The strain along [110] under uniaxial stress at which the volume per atom of Pb4Te3Se (Pm-3m) reaches 30.73 Å³, within 0.02 Å³, is sought by calculations with LDA in CP2K 2026.2. Only the settings -2, -1, 0, +1 and +2 % are available for runs.

The first run, at 0 %, gives 30.84 Å³. Because stretching a crystal usually gives it more volume, and the value so far is too high, the search was moved to −1 %. A value of 30.74 Å³ was found. This lies within the tolerance of the target, and the search is stopped here.